Finding the share of In replaced by Al for a target band gap in In4BP5 (Cm)

The goal is the share of In replaced by Al at which In4BP5 (Cm) has a band gap of 0.51 eV, to within 0.05 eV. Runs use r2SCAN in GPAW. Runs are only possible at the settings 0, 25, 50, 75 and 100 %.

The search begins at 50 %, with a result of 1.03 eV. Too high, but one run alone gives no direction. A second run at 0 % gives 0.53 eV. The result lies within the tolerance, and the search ends after two runs.